Among 11 crystals that contain oxygen, the search is for a crystal with a band gap of 5.7 eV, within 0.2 eV, and the candidates are taken one by one and calculated with PBE using GPAW. Structural relaxation had been performed earlier with PBEsol, and the resulting crystal structures were used as they were.

The search can draw on the mean atomic mass, known for every candidate and set out in the table below.

| candidate | mean atomic mass (u) |
|---|---|
| Ba2ZrSnO6 (Fm-3m) | 58.1 |
| SiO2 (Pna2_1) | 20.0 |
| Cu2PtO2 (C2/c) | 70.8 |
| SiO2 (Fd-3m) | 20.0 |
| Si2As3PO14 (P1) | 26.8 |
| WGe4SnO8 (P2/m) | 51.5 |
| AlBiO3 (R3c) | 56.8 |
| CaHfAl2O6 (Imm2) | 36.9 |
| CaTaVO6 (F-43m) | 40.9 |
| SrCaTi2O6 (P4/mmm) | 31.9 |
| Sr2ZrSnO6 (P4/m) | 48.1 |

The choice of candidates is guided by earlier results for crystals that contain oxygen, in which the band gap is mostly smaller where the mean atomic mass is higher.

The first crystal calculated is Ba2ZrSnO6, which gives 4.2 eV. The result lies below the target, so the next candidate should have a lower mean atomic mass. This is Sr2ZrSnO6, whose mean atomic mass is 48.1 u, and it yields 3.4 eV. The result for Sr2ZrSnO6 moved away from the target, contrary to the rule of thumb, which shows that the mean atomic mass is not all that counts. The search nevertheless continues. Because the value is below the target, Si2As3PO14 is tried next, since its mean atomic mass of 26.8 u is lower. It returns 2.8 eV. With Si2As3PO14, the result moves away from the target rather than towards it, indicating that the mean atomic mass is not the whole story. The search continues with the remaining candidates. Because the value is below the target, SiO2 (Pna2_1) is tried next, since its mean atomic mass of 20.0 u is lower. It returns 5.7 eV. The search therefore ends with this crystal, which matches the target of 5.7 eV after four runs.